Strain along [010] under uniaxial stress required for a target mean nearest-neighbour distance in Zr3GeO8 (Pmmm)

This search determines the strain along [010] under uniaxial stress that gives Zr3GeO8 (Pmmm) a mean nearest-neighbour distance of 2.0323 Å within 0.0010 Å. Each run is a PET-MAD-S 1.6+D3(BJ) calculation in UPET 0.3.1. Only the following settings can be computed: 0, +1, +2 and +3 %.

At +2 %, the first calculation gives 2.0278 Å. The next run uses +3 % and gives 2.0325 Å. It was chosen because the value so far is too low and stretching a crystal usually moves its atoms apart. This run is within the tolerance. No further settings are tried.